The question is at which pressure the volume per atom of Y2CdSe4 (P3m1) reaches 32.885 Å³, within 0.060 Å³. I approached it with PBE calculations in GPAW. Calculations can only be run at the following settings: 0, 0.5, 1 and 1.5 GPa.

At 0.5 GPa, the calculation gives 33.659 Å³.

Because pressure lowers the volume per atom, and the current value is too high, the appropriate next step is 1.5 GPa. The run there gives 32.897 Å³. That is close enough to the target of 32.885 Å³, and the search concludes after two runs.